Among 14 crystals that contain oxygen, which one reaches a band gap of 2.781 eV, to within 0.200 eV? Candidates are calculated one by one with G0W0@PBE in VASP 6.6.1. These calculations start from structures relaxed earlier with r2SCAN. Each candidate's mean atomic mass is already available and appears in the table below.

| candidate | structure | mean atomic mass (u) |
|---|---|---|
| MgO | wurtzite | 20.15 |
| BaTiO3 | P4mm | 46.64 |
| MgZnO2 | P4/mmm | 30.42 |
| CaZrPb2O6 | P4mm | 64.17 |
| BaSrHf2O6 | Fm-3m | 67.79 |
| CaTaNO2 | P4/mmm | 53.41 |
| LiCoO2 | R-3m | 24.47 |
| ZrO2 | I4_1/amd | 41.07 |
| AlGa3O6 | R3 | 33.21 |
| YAl3O6 | R3 | 26.58 |
| BiSbO3 | R-3 | 75.75 |
| MgO | rock salt | 20.15 |
| ZnCdC2O6 | R-3 | 29.78 |
| ZrO2 | fluorite | 41.07 |

For crystals that contain oxygen, those whose mean atomic mass is higher have mostly had a band gap that is smaller, according to earlier results. That guides which candidate comes next. First candidate: YAl3O6, with a band gap of 7.290 eV. The result is above the target. I turn to a crystal with a higher mean atomic mass, BaSrHf2O6 (67.79 u), which gives 5.183 eV. Too high, so I pick BiSbO3, whose mean atomic mass is higher at 75.75 u. Its result is 2.859 eV. With this, the crystal that meets the target of 2.781 eV is found, and the search ends.